**Screening crystals that contain rhodium by linear thermal expansion coefficient at 300 K**

Among 13 crystals that contain rhodium, we look for a linear thermal expansion coefficient at 300 K of 6.9 ×10⁻⁶/K with a tolerance of 0.3 ×10⁻⁶/K. The linear thermal expansion coefficient at 300 K of each candidate is calculated with PET-OMAD-S in UPET, one at a time.

The table below lists the bulk modulus for each candidate. These values come from earlier calculations.

```
candidate,structure,bulk modulus (GPa)
LiGa2Rh,Heusler,115.1
Al2CuRh,P4/mmm,153.3
TiRhSb,half-Heusler,135.2
TaRh2Ir,P4/mmm,280.9
ScRh,CsCl type,139.3
ZnRh,CsCl type,189.5
Pt3Rh,Cu3Au type,271.7
AlRh,CsCl type,190.3
Rh3Ir,Cu3Au type,297.3
Rh2O3,R-3c,248.8
RhIr3,Cu3Au type,367.4
PdRh,P4/mmm,246.2
TiTaRh6,Fm-3m,255.1
```

Among crystals that contain rhodium, a higher bulk modulus mostly goes with a smaller linear thermal expansion coefficient at 300 K, as earlier results show. We use this to choose among the candidates.

The first candidate is ScRh. Its linear thermal expansion coefficient at 300 K comes out as 10.1 ×10⁻⁶/K.

The value exceeds the target, so a crystal with a higher bulk modulus comes next. For AlRh, with 190.3 GPa, the result is 9.5 ×10⁻⁶/K.

Too high. Following the rule of thumb, we pick TiTaRh6, with a higher bulk modulus of 255.1 GPa. The result is 8.4 ×10⁻⁶/K.

From the last two results, a straight line points to a bulk modulus near 343.5 GPa. RhIr3 is nearest among those left, with 367.4 GPa, and gives 6.8 ×10⁻⁶/K.

This matches the target of 6.9 ×10⁻⁶/K within the tolerance, so this crystal is the one we are looking for.